Our goal is a crystal with an elastic constant C33 of 123.4 GPa, allowing 10.0 GPa either way. There are 12 crystals that contain chlorine to choose from, and each calculation, done with PBE in VASP 6.6.1, covers one of them. We start from the volume per atom of the candidates, which earlier calculations provide:

```json
[
  {"candidate": "AlCuNCl", "structure": "P3m1", "volume per atom (Å³)": 14.22},
  {"candidate": "CsRbICl", "structure": "P4mm", "volume per atom (Å³)": 50.58},
  {"candidate": "LiPtClO6", "structure": "P312", "volume per atom (Å³)": 11.01},
  {"candidate": "CsTlPtBr3Cl3", "structure": "R3m", "volume per atom (Å³)": 33.33},
  {"candidate": "Li4BrCl3", "structure": "R-3m", "volume per atom (Å³)": 17.99},
  {"candidate": "KTlCl2", "structure": "P-3m1", "volume per atom (Å³)": 33.68},
  {"candidate": "Cs2Rb2BrCl3", "structure": "P4mm", "volume per atom (Å³)": 35.91},
  {"candidate": "CsKPtBr3Cl3", "structure": "R3m", "volume per atom (Å³)": 33.13},
  {"candidate": "Ti2NCl", "structure": "P-6m2", "volume per atom (Å³)": 12.52},
  {"candidate": "InAgPCl", "structure": "P3m1", "volume per atom (Å³)": 27.20},
  {"candidate": "ScH2Cl", "structure": "P6/mmm", "volume per atom (Å³)": 13.64},
  {"candidate": "Ca2NCl", "structure": "P-3m1", "volume per atom (Å³)": 19.59}
]
```

Earlier results for crystals that contain chlorine show that those with a larger volume per atom mostly have a lower elastic constant C33. We use this to guide the choice.

Starting with AlCuNCl, we get 201.6 GPa.

Since the result exceeds the target, the next candidate has a larger volume per atom. This is InAgPCl (27.20 Å³), which gives 70.1 GPa.

A linear estimate from the last two results suggests a volume per atom of roughly 21.94 Å³. We take Ca2NCl, whose volume per atom of 19.59 Å³ is nearest, and get 129.0 GPa.

That matches the target of 123.4 GPa, so the search ends with this crystal.